### Selecting among crystals of space group P3m1 that contain nickel by their Fermi velocities

This search targets a Fermi velocity of 2.1 ×10⁵ m/s (within 0.1 ×10⁵ m/s) among 8 crystals of space group P3m1 that contain nickel. I calculate candidates one by one with revTPSS in VASP. All structures were relaxed with PBEsol prior to the calculations reported here.

The following table lists the mean atomic mass of all candidates, which is known beforehand.

```
candidate,mean atomic mass (u)
Ni2PCl,46.0
CoNiPt,104.2
CoNiPd,74.7
CoNiPd2,82.6
Co2NiPt,92.9
Ni2PF,41.8
Ni2PI,68.8
Ni2PBr,57.1
```

I guide the selection by a trend seen in earlier results for crystals of space group P3m1 that contain nickel: a higher mean atomic mass mostly comes with a higher Fermi velocity.

For the first candidate, Co2NiPt, the calculation gives 3.8 ×10⁵ m/s.

The result exceeds the target. I therefore choose Ni2PCl, whose mean atomic mass is lower at 46.0 u, and obtain 1.4 ×10⁵ m/s.

Drawing a straight line through the two most recent results, I place the target at a mean atomic mass of about 59.7 u. Among those left, Ni2PBr (57.1 u) lies nearest and gives 2.6 ×10⁵ m/s.

I conclude the search after three runs without finding the wanted crystal. The search rule, together with the computed values, places the required mean atomic mass between 46.0 u and 57.1 u, and none of the candidates not yet tried lies there. Of all results, the value for Ni2PBr, 2.6 ×10⁵ m/s, came closest.